## Screening crystals that contain sulfur for band gap

The search looks among 10 crystals that contain sulfur for one with a band gap of 2.390 eV, within 0.080 eV. Candidates are calculated one by one with PBE+D3(BJ) in GPAW. Before these calculations, all structures had been relaxed with PBE.

The table lists the known mean atomic mass of every candidate.

| candidate | structure | mean atomic mass (u) |
|---|---|---|
| ZnS | wurtzite | 48.72 |
| Lu2CdS4 | spinel | 84.37 |
| Mg3HgS4 | P3m1 | 50.22 |
| MgCdTeS | Cm | 74.09 |
| Zn2CdHgS4 | P3m1 | 71.50 |
| Cd2Hg2SeS3 | Amm2 | 100.14 |
| NaBiS2 | Fdd2 | 74.02 |
| Lu2ZnS4 | spinel | 77.65 |
| Zn2Hg2SeS3 | Pmm2 | 88.39 |
| BeS | zinc blende | 20.54 |

Earlier data on crystals that contain sulfur show that the band gap is mostly smaller where the mean atomic mass is higher. This holds for crystals that contain sulfur and directs the search.

Lu2ZnS4 comes first and gives a band gap of 0.698 eV. Since the value is below the target, ZnS is chosen for its lower mean atomic mass of 48.72 u. Its result is 2.066 eV. The result falls short of the target. BeS, whose mean atomic mass is lower at 20.54 u, follows and gives 4.038 eV. Expected range for the mean atomic mass: 20.54 u to 48.72 u, from the results so far and the search rule. Target: 2.390 eV. No untried candidate falls inside this range. Nearest computed value: 2.066 eV, for ZnS.